# Selection by net spin moment per atom from films with (110) faces that contain copper

The task in this entry is to find, among 10 films with (110) faces that contain copper, one whose net spin moment per atom is 0.48 μB within 0.02 μB. Each candidate is calculated separately with PBEsol in Quantum ESPRESSO.

For each candidate, the table gives its density of states near the Fermi level from earlier calculations.

| candidate | crystal structure | film | DOS within 0.2 eV of the Fermi level (states/eV per atom) |
|---|---|---|---|
| CoNi2Cu2(110) | I4/mmm | 7.0 Å | 0.946 |
| Ni3Cu2(110) | I4/mmm | 5.2 Å | 1.492 |
| CoCuSi(110) | – | 8 Å, Cu at the surface | 0.719 |
| AlCoCu(110) | half-Heusler | 7.7 Å | 0.789 |
| Co2CuPt(110) | Pmmm | 6.3 Å | 1.145 |
| TiAlCuIr(110) | – | 8 Å, Ti at the surface | 0.619 |
| AlCoCuIr(110) | – | 8 Å, Co at the surface | 1.016 |
| AlCoCuW(110) | P4mm | 5.9 Å | 1.035 |
| Cd3Cu2O5(110) | – | 9 Å, Cu at the surface | 0.498 |
| NiCu(110) | P4/mmm | 5.3 Å | 1.171 |

Earlier results for films with (110) faces that contain copper show that those with a higher density of states near the Fermi level mostly have a larger net spin moment per atom, and I use this to guide the choice. For AlCoCuIr(110), the first candidate, the result is 0.53 μB. That is too high, so I turn to a crystal with a lower density of states near the Fermi level: AlCoCu(110), whose density of states near the Fermi level is 0.789 states/eV per atom. It gives 0.49 μB. This is the crystal I was looking for.